Target: a density of 10.961 g/cm³ for TaP (WC type), to within 0.030 g/cm³. Variable: biaxial strain in the (0001) plane. Calculations: r2SCAN, VASP 6.6.1. Calculations are available only at -1.2, 0, +1.2 and +2.4 %.

The first run, at 0 %, gives 11.133 g/cm³. It is known that stretching a crystal usually lowers its density. As the value so far is too high, the search continued with +1.2 %. The result was 10.958 g/cm³. This satisfies the tolerance for the target value 10.961 g/cm³, and the search ends after two runs.